The aim was to find which of 9 crystals of space group P2/m that contain germanium had a lattice parameter b of 3.8730 Å, within 0.0400 Å. The lattice parameter b was calculated with PBEsol in SIESTA, one candidate at a time. The known values of mean atomic mass for the candidates were:

```
candidate,mean atomic mass (u)
GeSn3O8,46.40
Zr4Si3Ge,65.22
HfSi2GeO8,36.27
Zr3GeO8,39.52
ZrSi2GeO8,29.00
Ti4Si3Ge,43.54
Si2GeSnO8,31.29
Si3GeO8,23.74
Zr2GeSnO8,41.81
```

Earlier results for crystals of space group P2/m that contain germanium had shown that those with a higher mean atomic mass mostly had a larger lattice parameter b. This guided the choice of candidates. Calculation began with Si2GeSnO8, whose lattice parameter b came out at 2.9016 Å. The value lay below the target. Zr4Si3Ge, with a higher mean atomic mass of 65.22 u, was calculated next and gave 3.9161 Å. The value lay above the target. GeSn3O8, with a lower mean atomic mass of 46.40 u, was calculated next and gave 3.1928 Å. The search was stopped at this point. Judged by the results and by the rule behind the search, the crystal sought should have had a mean atomic mass from 46.40 u to 65.22 u. None of the untried candidates lay within these bounds. The closest value recorded, 3.9161 Å, belonged to Zr4Si3Ge.